The question here is at which biaxial strain in the (11-20) plane the band gap of MoSe2 (P6_3/mmc) reaches 0.90 eV, within 0.01 eV, and we answer it with rev-vdW-DF2 calculations in VASP 6.6.1. What we have to work with is a fixed set of settings, namely 0, +0.8, +1.6 and +2.4 %.

The first run is at 0 %, and it comes out at 0.81 eV. An extreme setting was tried first, and its value is too low. The search therefore moves to the remaining side, starting with +1.6 %, which yields 0.87 eV. A straight line through the last two runs reaches the target at about +2.40 %. The nearest setting we can use is +2.4 %, and it gives 0.90 eV. That is close enough, and with three runs made the search is finished.